## Finding the biaxial strain in the (001) plane that gives SiGe2C (P-4m2) the wanted in-plane stress

At what biaxial strain in the (001) plane does SiGe2C (P-4m2) reach an in-plane stress of −6.4 GPa, within 0.6 GPa? To find out, I run calculations with PBEsol in Quantum ESPRESSO. The setup allows runs at -3, -1.5, +1.5 and +3 %, with no settings in between or beyond these.

The first run, at +1.5 %, gives 2.9 GPa. So far the result is too high. It is known that more stretching needs more tensile stress. That points to −3 % as the next setting, and it gives −6.8 GPa. The result is within the tolerance, so no further runs are needed. The search took two runs in total. Between the runs, an interpolation puts the exact value of −6.4 GPa at about −2.81 %.